The aim of this search is to find the share of Mg replaced by Sn at which the transverse speed of sound of Mg2SiGeN4 (Pc) reaches 3.18 km/s, within 0.10 km/s. Each setting is checked by a calculation with SevenNet-0 in SevenNet. No runs can be made between the listed settings, which are 0, 25, 50, 75 and 100 %.

A first calculation at 25 % yields 3.89 km/s.

Because the result is too high and one run cannot tell which way to go, 0 % is tried as a second setting, giving 4.72 km/s.

A linear estimate based on the last two runs gives about 46 %, and the run at the nearest available setting, 50 %, results in 3.22 km/s.

This result lies within the tolerance around the target of 3.18 km/s, so the search stops here after three runs.

The table below lists every run described above, in the order in which it was made.

| share replaced (%) | transverse speed of sound (km/s) |
|---|---|
| 25 | 3.89 |
| 0 | 4.72 |
| 50 | 3.22 |